For GaAs (zinc blende), we search for the thickness of a film with (110) faces that gives a minimum direct gap of 0.980 eV within 0.040 eV. The calculations use PBE+D3(BJ) in VASP 6.6.1. A relaxation with PBEsol provides the crystal structures used here. The available settings are 4, 8, 12.1 and 16.1 Å, and no others.

At 8 Å, the first run yields 1.248 eV. Since the result is too high and one run does not fix the direction, a second run follows at 4 Å. It gives 1.724 eV. We reverse direction and run at 12.1 Å, since the last step leads away from the target. This yields 0.992 eV. The result of 0.992 eV at 12.1 Å satisfies the target, and we end the search after three runs.

The runs described so far appear in the following table in the order of their completion.

| thickness (Å) | minimum direct gap (eV) |
|---|---|
| 8 | 1.248 |
| 4 | 1.724 |
| 12.1 | 0.992 |